# Search among crystals with the rock-salt structure that contain nitrogen for a chosen heat capacity at 300 K

The target is a heat capacity at 300 K of 21.11 J/(K·mol of atoms), with a tolerance of 0.10 J/(K·mol of atoms). The candidates are 9 crystals with the rock-salt structure that contain nitrogen. The heat capacity at 300 K comes from PET-OMAD-S calculations in UPET, one crystal at a time.

For each candidate, the volume per atom is known from earlier calculations. The values follow.

<table>
<tr><th>candidate</th><th>volume per atom (Å³)</th></tr>
<tr><td>TiN</td><td>9.28</td></tr>
<tr><td>GaN</td><td>9.41</td></tr>
<tr><td>ZrN</td><td>11.78</td></tr>
<tr><td>AlN</td><td>8.29</td></tr>
<tr><td>InN</td><td>12.58</td></tr>
<tr><td>LuN</td><td>12.68</td></tr>
<tr><td>HfN</td><td>11.37</td></tr>
<tr><td>ScN</td><td>11.14</td></tr>
<tr><td>YN</td><td>14.30</td></tr>
</table>

The choice is guided by earlier results for crystals with the rock-salt structure that contain nitrogen. In these, a larger volume per atom mostly comes with a higher heat capacity at 300 K. Starting with ScN gives 18.92 J/(K·mol of atoms). This is too low. A crystal with a larger volume per atom is next: YN, with 14.30 Å³. It gives 21.10 J/(K·mol of atoms). The crystal meets the target. No further candidates are needed.